Among 10 chlorine-doped crystals, I searched for one with a change in volume per atom within 0.2 % of 1.0 %, calculating the candidates one at a time with PBEsol in the unnamed code.

I start from the distances to the site's neighbours obtained in earlier calculations, which the table below gives for each candidate.

| candidate | crystal structure | defect | mean distance to neighbours (Å) |
|---|---|---|---|
| AlMoB | Cmcm | Cl-doped, cell of 30 atoms | 2.165 |
| La3GaO | Pm-3m | Cl-doped, cell of 40 atoms | 2.638 |
| WN | WC type | Cl-doped, cell of 36 atoms | 2.353 |
| Cd4Te2SeS | Pm | Cl-doped, cell of 32 atoms | 2.871 |
| ZrHfGe2O8 | I-4 | Cl-doped, cell of 24 atoms | 2.343 |
| SrCaIr3O8 | R3m | Cl-doped, cell of 26 atoms | 2.350 |
| Mg2Zn3Te5 | R3m | Cl-doped, cell of 40 atoms | 2.688 |
| La2O3 | P-3m1 | Cl-doped, cell of 30 atoms | 2.718 |
| Sb4Te5Se | P1 | Cl-doped, cell of 40 atoms | 2.936 |
| TiSiO4 | P2 | Cl-doped, cell of 36 atoms | 2.335 |

For chlorine-doped crystals, earlier results indicate that a larger distance to the site's neighbours mostly goes with a smaller value of change in volume per atom, and I chose the candidates with this in mind.

For the first candidate, Cl-doped AlMoB, the change in volume per atom is 5.0 %. The result lies above the target, so the next candidate was Cl-doped La3GaO, with a larger distance to the site's neighbours of 2.638 Å. Its result is 3.1 %. Since the result is too high, the next candidate has a larger distance to the site's neighbours. I chose Cl-doped Cd4Te2SeS (2.871 Å), which gives 2.3 %. That is too high, so I turned next to a crystal with a larger distance to the site's neighbours: Cl-doped Sb4Te5Se, whose distance to the site's neighbours is 2.936 Å. It gives 0.5 %. After four runs, the search ends without a match. From the results so far and the rule that guided the search, I expected the wanted crystal to have a distance to the site's neighbours between 2.871 Å and 2.936 Å, but none of the untried candidates falls in that range. The closest result was that of Cl-doped Sb4Te5Se, at 0.5 %.